# Locating the biaxial strain in the (001) plane that yields a desired density for NiPd2RuGe2 (P-4m2)

This section locates the biaxial strain in the (001) plane at which the calculated density of NiPd2RuGe2 (P-4m2) equals 9.99 g/cm³, within 0.01 g/cm³. All runs use PET-MAD-S 1.6 in UPET. Calculations are available only at -0.5, 0, +0.5 and +1 %.

The search begins at 0 %, with a result of 9.94 g/cm³. The value obtained so far is too low. It is known that stretching a crystal usually lowers its density, so the search moves to −0.5 % and obtains 9.99 g/cm³. The result is close enough to the target of 9.99 g/cm³, so no further runs are needed.